**Which of the crystals that contain calcium has the wanted formation energy**

Goal: which of 13 crystals that contain calcium has a formation energy of -1.26 eV/atom, within 0.10 eV/atom? Formation energy calculated one candidate at a time, with PBEsol in Quantum ESPRESSO 7.5.

The table lists the mean nearest-neighbour distance for each candidate. These values come from earlier calculations.

| candidate | structure | mean nearest-neighbour distance (Å) |
|---|---|---|
| CaZrNi2Sb2 | R3m | 2.59 |
| Ca3HfTiO7 | I4mm | 2.06 |
| Ca2TiSnO6 | Pmm2 | 2.01 |
| CaSeO4 | P6_222 | 1.77 |
| BaCa2S3 | P-3m1 | 2.90 |
| CaNbNO2 | P4mm | 2.00 |
| CaGaCuP2 | I-4m2 | 2.56 |
| Ca2SnO4 | I4/mmm | 2.06 |
| CaAl2Si2 | P-3m1 | 2.60 |
| Ca2ZnAs2 | I4/mmm | 2.53 |
| CaNiCl5 | C2/c | 2.31 |
| Ca2Mg2As2IBr | Pmm2 | 2.70 |
| CaLiY6 | P-6m2 | 3.48 |

We pick using a trend seen before in crystals that contain calcium. Those with a larger mean nearest-neighbour distance mostly have a higher formation energy. The trend is not assumed beyond crystals that contain calcium. CaAl2Si2 first. Result: -0.31 eV/atom. The value is too high. With a smaller mean nearest-neighbour distance of 2.06 Å, Ca3HfTiO7 is next and gives -3.21 eV/atom. This is below the target, so a crystal with a larger mean nearest-neighbour distance is next: CaZrNi2Sb2, with 2.59 Å. It gives -0.76 eV/atom. Linear estimate: mean nearest-neighbour distance near 2.48 Å. Nearest remaining candidate is Ca2ZnAs2, at 2.53 Å. Got -0.80 eV/atom. Over target, so smaller mean nearest-neighbour distance next. Candidate CaNiCl5, mean nearest-neighbour distance 2.31 Å. Result: -1.29 eV/atom. That matches the target of -1.26 eV/atom. This is the crystal we looked for.